For HfTiB2 (P2_1/m), the question is what biaxial strain in the (001) plane gives an in-plane stress of −2.523 GPa, within 0.400 GPa. Runs at different settings were calculated in GPAW 26.7.0 with PBE. Only a fixed set of settings is available for the runs, namely -1, -0.5, +0.5 and +1 %.

The value at −1 %, the first setting tried, is −4.626 GPa. At this stage the value is too low. Since more stretching needs more tensile stress, the search moved to +0.5 %, and the calculation there gave 2.155 GPa.

The last two results suggest, using a straight line, that the target lies at about −0.53 %. The run at −0.5 %, the nearest available setting, gives −2.278 GPa. With this value inside the tolerance, the search is finished.